Among 12 crystals that contain cadmium, the aim is a band gap of 0.5 eV (tolerance 0.1 eV). Candidates are calculated one by one using PBE+U in Quantum ESPRESSO. Prior relaxation of the structures used PBEsol.

The following table gives the known mean atomic mass of every candidate.

```
candidate	structure	mean atomic mass (u)
CdO	rock salt	64.2
MnCd2S3	Imm2	62.7
MnCdTe2	P3m1	105.6
CdTiO3	R-3	41.7
MgZn2CdO4	I-42m	41.4
ZnCdHgS3	P3m1	79.1
Zn2Cd2SeS3	P3m1	66.3
CdTiO3	Pnma	41.7
MgZnCd2O4	P3m1	47.3
ZnCdO2	P-4m2	52.4
CdTiO3	R3c	41.7
Mg4ZnCdO6	P-3m1	30.9
```

Earlier results for crystals that contain cadmium show that a higher mean atomic mass mostly goes with a smaller band gap, which guides the choice of candidates. The search begins with CdTiO3 (R3c). Its calculated band gap is 2.7 eV. Too high: the next candidate needs a higher mean atomic mass. ZnCdHgS3, at 79.1 u, yields 0.5 eV. With the target of 0.5 eV met, this crystal is the one sought, found after two runs.